The task is to find which of 13 crystals of three elements has a band gap of 2.51 eV, within 0.10 eV. The band gap is calculated for one candidate at a time with HSEsol in VASP. The structures used here are those obtained from a relaxation with HSE06. As a guide, the mean atomic mass of each candidate is tabulated below.

| candidate | mean atomic mass (u) |
|---|---|
| Zn6SeS5 (P-62m) | 53 |
| AgInTe2 (I-42d) | 119 |
| ZnSiAs2 (I-42d) | 61 |
| GeSiC2 (P3m1) | 31 |
| Ca2NiN2 (I4/mmm) | 33 |
| GeSn4Te5 (I4) | 119 |
| Ba4SO3 (Cmce) | 79 |
| SiGeO4 (I-4) | 27 |
| AlAgTe2 (I-42d) | 98 |
| Ca6SeS5 (P-62m) | 40 |
| B2SbAs (Cm) | 55 |
| Mg2ZnAs2 (P3m1) | 53 |
| GaBiO3 (Cm) | 65 |

Among crystals of three elements, a higher mean atomic mass has in earlier results mostly gone with a smaller band gap, and the selection is made accordingly.

1. The search began with Ca2NiN2. Its band gap came out as 2.35 eV.
2. Too low. Following the rule of thumb, GeSiC2 was chosen next for its lower mean atomic mass of 31 u, and it gave 2.51 eV.

The result matches the target of 2.51 eV, so this is the crystal that was looked for. The search took two runs.